The search concerns which of 8 crystals of three elements has an effective hole mass of 1.497 mₑ to within 0.040 mₑ. Candidates are evaluated one by one using RPBE in VASP 6.6.1.

The following table lists the candidates together with their minimum direct gap, taken from earlier calculations.

<table>
<tr><th>candidate</th><th>structure</th><th>minimum direct gap (eV)</th></tr>
<tr><td>LiNbO3</td><td>R3c</td><td>3.47</td></tr>
<tr><td>Sc2SO2</td><td>I4/mmm</td><td>2.29</td></tr>
<tr><td>YTaO4</td><td>P-4m2</td><td>2.79</td></tr>
<tr><td>B2PN</td><td>P-4m2</td><td>0.52</td></tr>
<tr><td>TaGaC2</td><td>P6_3mc</td><td>1.36</td></tr>
<tr><td>Sr2ZrO4</td><td>I4/mmm</td><td>3.38</td></tr>
<tr><td>KYS2</td><td>R-3m</td><td>3.20</td></tr>
<tr><td>LuTaO4</td><td>P-4m2</td><td>2.81</td></tr>
</table>

In previous results for crystals of three elements, the minimum direct gap and the effective hole mass tend to rise together, so a larger minimum direct gap is taken to indicate a larger effective hole mass when candidates are selected.

Calculation of the first candidate, LuTaO4, gives 1.587 mₑ. A smaller minimum direct gap is sought next because the value is too high, and Sc2SO2, with a minimum direct gap of 2.29 eV, gives 0.658 mₑ. The target is estimated at a minimum direct gap of about 2.76 eV by a straight line through the last two points, and YTaO4, with 2.79 eV, is the closest remaining choice. It gives 1.488 mₑ. This crystal is therefore the one sought, and the search was ended after three runs.